**Finding the pressure that gives SiTeO4 (Cmmm) the mean nearest-neighbour distance I want**

The aim is to locate the pressure for which the mean nearest-neighbour distance of SiTeO4 (Cmmm) comes to 1.8360 Å within 0.0020 Å, using PBE+D3(BJ) in CP2K 2026.2. We can run the calculation at 0, 5, 10, 15 and 20 GPa and at no other setting.

At 0 GPa, the first result is 1.8761 Å. The value so far is too high, and since pressure usually brings the atoms closer together, the next setting to try is 10 GPa, which gives 1.8489 Å. Following a linear estimate based on the last two runs, the target lies near 14.7 GPa. The nearest available choice, 15 GPa, gives 1.8371 Å. This is close enough to the target of 1.8360 Å, and the search ends after three runs.

To keep track of everything, I have put all the runs in one table, in the order they were done.

| pressure (GPa) | mean nearest-neighbour distance (Å) |
|---|---|
| 0 | 1.8761 |
| 10 | 1.8489 |
| 15 | 1.8371 |